Among 13 crystals that contain indium, one with a band gap of 1.6 eV within 0.1 eV is sought. The calculations use HSE06@PBE in GPAW, one candidate at a time. As input, the calculations used structures previously relaxed with PBEsol. For all candidates the mean atomic mass is known in advance, as the table shows.

```
candidate    structure  mean atomic mass (u)
KInS2             R-3m                  54.5
InAg3S2           Ibam                  83.8
Al2InB3N6         P31m                  23.8
ZnIn2O4         spinel                  51.3
Al2GaInP4         Amm2                  45.3
Ga3InC6N12          R3                  25.6
InBN2             R-3m                  38.4
KInTe2          I4/mcm                 102.3
GaInO3        P6_3/mmc                  46.5
Na2InCl3         P-3m1                  44.5
AlIn3N4           C2/m                  53.4
SrLiIn3P4        P-43m                  62.5
AlGa2In2As5      I-4m2                  77.1
```

Guiding the choice is a rule from earlier results for crystals that contain indium: as mean atomic mass rises, band gap mostly falls. For the first candidate, Na2InCl3, the band gap comes out at 3.4 eV. Too high. Next is AlGa2In2As5, whose mean atomic mass of 77.1 u is higher, with a result of 0.9 eV. Joining the last two results by a straight line gives a mean atomic mass of about 68.0 u. SrLiIn3P4, with 62.5 u, is nearest among those left and yields 1.1 eV. Since the result is too low, AlIn3N4 is chosen next for its lower mean atomic mass of 53.4 u, and it gives 1.6 eV. This crystal is the one that was looked for, and the search ends here.